Using SevenNet-l3i5 in SevenNet, we searched for the share of Al replaced by Ga giving a formation energy of −1.7118 eV/atom for Al3InO6 (R3), to within 0.0400 eV/atom. Only the settings 0, 33.3, 66.7 and 100 % were accessible to the calculations.

We started at 0 %, which gave −2.5963 eV/atom. Because the first run, at an extreme setting, already gave a value that was too low, the search could only move in one direction. 66.7 % came next and gave −2.0207 eV/atom. The previous step fell short, so 100 %, further along, came next. It gave −1.7326 eV/atom. This met the target of −1.7118 eV/atom within the tolerance after three runs in total.

For reference, the table gives every run in the order it was made.

| share replaced (%) | formation energy (eV/atom) |
|---|---|
| 0 | −2.5963 |
| 66.7 | −2.0207 |
| 100 | −1.7326 |